## Matching a wanted transverse speed of sound among crystals that contain lanthanum

The question is which of 12 crystals that contain lanthanum has a transverse speed of sound of 2.79 km/s, within 0.07 km/s. The transverse speed of sound is calculated with MACE-MPA-0 in MACE, for one candidate at a time.

The table lists each candidate with its mean atomic mass, which is already known.

| candidate | mean atomic mass (u) |
|---|---|
| LaNdO3 (P3m1) | 66.23 |
| NaLaHf2O6 (Cmmm) | 61.49 |
| KLaTiRuO6 (P4/mmm) | 42.29 |
| LaIn2BO6 (R32) | 47.54 |
| LaAl3Pd2 (P6/mmm) | 72.12 |
| LaZnPt2 (P6_3/mmc) | 148.61 |
| La3AlN (Pm-3m) | 91.54 |
| LaMgSi (I4_1md) | 63.77 |
| LaMg2Ge2 (P-3m1) | 66.56 |
| LaLuBiP (R3m) | 138.46 |
| LaNbGe2O8 (I-4m2) | 42.09 |
| LaMgPO (R-3m) | 52.55 |

Among crystals that contain lanthanum, the mean atomic mass and the transverse speed of sound mostly move in opposite directions. So a higher mean atomic mass points to a lower transverse speed of sound. This guides the next choice.

The search begins with LaMgPO, which gives 3.31 km/s.

This is too high. So the next candidate should have a higher mean atomic mass. It is LaAl3Pd2, with a mean atomic mass of 72.12 u. It gives 2.73 km/s.

That matches the target. No further crystal needs to be checked.